### Finding the biaxial strain in its plane that brings InSe (single layer) to a chosen mean nearest-neighbour distance

We look for the biaxial strain in its plane that brings the mean nearest-neighbour distance of InSe (single layer) to 2.6675 Å, within 0.0020 Å, using PBE calculations in ABINIT. Only the settings -1.5, -0.75, 0, +0.75 and +1.5 % are available for calculation.

The first run, at +1.5 %, gives 2.6986 Å. The current value is too high. It is known that stretching a crystal usually moves its atoms apart, so the search shifts to 0 % and finds 2.6832 Å. A straight line through the last two runs reaches the target at about −1.53 %. The nearest available setting is −1.5 %, and it gives 2.6684 Å. The value falls inside the tolerance around the target, which ends the search after three runs.